We look for a crystal with a density of 7.5 g/cm³, within 0.4 g/cm³, among 11 crystals that contain carbon. Candidates are calculated one at a time with PBE, using the unnamed plane-wave code. Below is a table of the candidates and their known mean atomic mass.

```
candidate           mean atomic mass (u)
Ta3NbC4 (Pm-3m)                       85
ZrTa2CN2 (Pm)                         82
Cr3C2 (Pnma)                          36
W2SiC (R-3m)                         102
Ge2Sn3C (P3m1)                        86
MoC (NiAs type)                       54
Ta6SiC5 (C2/m)                        98
Hf3CN2 (I4/mmm)                       96
Si7C (Pmm2)                           26
Si10SnC (Pm)                          34
Na4Cd2CS2 (P4/mmm)                    44
```

Among crystals that contain carbon, a higher mean atomic mass has mostly gone together with a higher density in earlier results, and the search uses this to choose the next candidate.

The search begins with ZrTa2CN2. Its density is 11.0 g/cm³. This is too high, so the next candidate has a lower mean atomic mass: MoC, whose mean atomic mass is 54 u. It gives 8.5 g/cm³. A straight line through the last two results puts the target at a mean atomic mass of about 43 u. Of the candidates left, Na4Cd2CS2 comes nearest, at 44 u, and it gives 3.4 g/cm³. The search stops here. Based on the results collected and the rule used for the search, the crystal we are looking for should have a mean atomic mass between 44 u and 54 u, but no candidate that has not yet been tried lies in that interval. The nearest value found was 8.5 g/cm³, for MoC.